The candidates are 15 crystals that contain germanium. The goal is a volume per atom of 24.2 Å³, within 0.6 Å³. Each candidate is calculated separately with PBEsol in VASP. The table below gives the known mean atomic mass of each candidate.

| candidate | structure | mean atomic mass (u) |
|---|---|---|
| GdCo2Ge2 | I4/mmm | 84.1 |
| Si3Ge3N8 | C2 | 29.6 |
| Ge2TeS | R-3m | 76.2 |
| ZrSi2GeO8 | P2/m | 29.0 |
| Ge4TeSeS2 | Pmmm | 70.2 |
| Si7Ge9 | P3m1 | 53.1 |
| TiGe2SnO8 | Cmm2 | 36.7 |
| Cu2GeSnO6 | R3 | 41.4 |
| ZrRu6Si3Ge3 | P-6m2 | 76.9 |
| Si3GeP4SeO | P1 | 37.6 |
| CaGeO3 | R-3c | 32.1 |
| Ge3SnPb2 | I-4m2 | 125.2 |
| Pd2Pt2Si3Ge | Pm | 95.0 |
| Ti2GeO6 | C222 | 29.4 |
| CoNiGe | P3m1 | 63.4 |

For crystals that contain germanium, earlier results show a trend. Where the mean atomic mass is higher, the volume per atom is mostly larger. The choice of candidates follows this trend.

Candidate one is Cu2GeSnO6. It yields 10.3 Å³.

The target is higher than this result. The next choice is Ge3SnPb2, whose mean atomic mass is higher, at 125.2 u. It gives 30.6 Å³.

The linear estimate through the last two points is a mean atomic mass of about 98.8 u. No remaining candidate matches it exactly. Pd2Pt2Si3Ge is nearest, at 95.0 u, and gives 15.0 Å³.

The search is complete, and it did not find the wanted crystal. Its mean atomic mass should fall between 95.0 u and 125.2 u, given the results and the rule used to choose candidates. No remaining candidate falls there. The closest result, 30.6 Å³, belongs to Ge3SnPb2. This took three runs in all.